Finding the biaxial strain in the (001) plane that gives ZnCu2 (I4/mmm) a set mean nearest-neighbour distance

At which biaxial strain in the (001) plane would the mean nearest-neighbour distance of ZnCu2 (I4/mmm) come to 2.497 Å, within 0.001 Å? We answered this with PET-MAD-S 1.6 runs in UPET. Only the settings -1, 0, +1 and +2 % were accessible to the calculations.

Starting at 0 %, we obtained 2.501 Å.

-1 % came next and gave 2.497 Å. It was chosen because the value had been too high and stretching a crystal usually moves its atoms apart. It was within the tolerance, so the search stopped there.